Which of 11 crystals that contain cadmium has a shear modulus of 51.3 GPa, within 2.0 GPa? We calculate the shear modulus with PBEsol in VASP, one candidate at a time. We already know the volume per atom of each candidate from previous calculations. The values are as follows.

| candidate | structure | volume per atom (Å³) |
|---|---|---|
| CdPt | WC type | 16.776 |
| CdPt7 | Fm-3m | 15.336 |
| ZnCd2HgSe4 | P-4m2 | 26.867 |
| MgZn2CdSe2S2 | P2 | 22.961 |
| Be5CdSe6 | P3m1 | 18.551 |
| ZnCd3Te3S | Amm2 | 30.110 |
| MgCd3 | Cu3Au type | 20.571 |
| Na2Cd3Se4 | P-43m | 27.764 |
| ZnCd2S3 | Imm2 | 22.793 |
| Ti2Cd | I4/mmm | 17.587 |
| Mg3CdTe2SeS | Pmm2 | 28.852 |

Earlier results for crystals that contain cadmium show that those with a larger volume per atom mostly have a lower shear modulus. We use this to guide the choice. We start with MgCd3, whose shear modulus comes out at 12.3 GPa. Since the value lies below the target, we move to a smaller volume per atom and take CdPt7, at 15.336 Å³. It yields 71.3 GPa. Joining the last two results with a straight line, we expect the target near a volume per atom of 17.111 Å³. The nearest candidate left is CdPt, with 16.776 Å³. It yields 51.6 GPa. That value matches the target, 51.3 GPa, and the search ends after three runs.